Electronic permittivity across crystals that contain strontium: a screening study

One candidate at a time, the electronic permittivity of 12 crystals that contain strontium is calculated with PBEsol in VASP until one lies within 0.1 of 2.5.

Earlier calculations give the band gap of each candidate, as listed below.

| candidate | band gap (eV) |
|---|---|
| Sr2NbGaO6 (Fm-3m) | 3.4 |
| BaSrZnWO6 (F-43m) | 2.9 |
| Sr2HfTiO6 (Fm-3m) | 2.5 |
| Sr2NbInO6 (Fm-3m) | 3.7 |
| SrZrO3 (Pnma) | 3.7 |
| Sr2HfPbO6 (Fm-3m) | 2.6 |
| BaSrScTaO6 (F-43m) | 3.1 |
| SrHfO3 (P4mm) | 3.7 |
| SrClF (P4/nmm) | 5.7 |
| SrLaScO4 (I4mm) | 3.3 |
| Sr2ClF3 (Pn-3m) | 5.8 |
| NaSrCO3F (P-6m2) | 3.6 |

Guiding the choice is a trend seen in earlier results for crystals that contain strontium, where a larger band gap mostly goes with a lower electronic permittivity.

A first calculation, for SrLaScO4, yields an electronic permittivity of 4.7. Since the result is above the target, the next candidate has a larger band gap. The choice is Sr2ClF3 (5.8 eV), which gives 2.5. This crystal is the one the search was looking for, found after two runs.